Tuning the lattice parameter a of InCu4Bi (P-6m2) by adjusting the pressure

Which pressure gives InCu4Bi (P-6m2) a lattice parameter a of 4.486 Å, within 0.007 Å? To find out, we ran PBE calculations in GPAW at several settings. Only the settings 0, 4, 8 and 12 GPa were available for the runs.

The initial setting is 0 GPa, and it gives 4.582 Å. With the value too high, the choice of the next setting follows from the fact that pressure usually shortens the lattice parameters. Accordingly, 8 GPa is tried next, and it yields 4.483 Å.

This lies within the tolerance, which completes the search. For reference, interpolation between the runs gives about 7.76 GPa as the setting for exactly 4.486 Å.